The maximum atomic spin moment across films that contain selenium and the search for a target value

We have 11 films that contain selenium. We want one with a maximum atomic spin moment of 4.09 μB, give or take 0.10 μB. Each candidate is calculated in turn with PBEsol in GPAW 26.7.0. Earlier calculations give the density of states near the Fermi level of each candidate. The table lists these values.

```
candidate,crystal structure,film,DOS within 0.2 eV of the Fermi level (states/eV per atom)
Cr3Se4(001),C2/m,11.2 Å,0.432
CrCdSe2(11-20),R3m,8.3 Å,0.239
MnSe(001),–,"8 Å, Mn at the surface",0.408
ScMn2Se3(001),–,"8 Å, Mn at the surface",0.391
V5Se2O8(100),–,"11 Å, Se at the surface",0.469
MnSe2(001),Pa-3,11.6 Å,0.703
Cu3SeO2(101),–,"8 Å, Se at the surface",0.451
CrAgTeSe(11-20),R3m,8.6 Å,0.443
Ir3Ru3Se2O10(010),–,"10 Å, Se at the surface",0.686
Fe3Te4Se2(010),–,"9 Å, Se at the surface",0.778
MnNi2Se3(001),–,"8 Å, Ni at the surface",0.728
```

Earlier results for films that contain selenium show a trend. Those with a higher density of states near the Fermi level mostly have a smaller maximum atomic spin moment. We use this to guide the choice.

1. Starting with Cu3SeO2(101), we obtain 0.30 μB.
2. The last result is too low. So the next candidate has a lower density of states near the Fermi level: ScMn2Se3(001), at 0.391 states/eV per atom. It gives 4.04 μB.

This crystal is the one sought. The search took two runs.